Finding the pressure that gives KCl (rock salt) a chosen band gap

At what pressure does the band gap of KCl (rock salt) reach 5.22 eV, to within 0.05 eV? We answer this with calculations using PBE in Elk 10.4.9. The crystal structures used here had been relaxed beforehand with r2SCAN. The choice is restricted to 0, 2, 4 and 8 GPa, since these are the only settings at which a run can be made.

The first run, at 2 GPa, gives 5.50 eV.
The value is too high, but from one run we cannot tell the direction. So we try 0 GPa, which gives 5.20 eV.
That is close enough to the target of 5.22 eV, so we stop.
Between the runs, interpolation gives about 0.13 GPa as the setting for exactly 5.22 eV.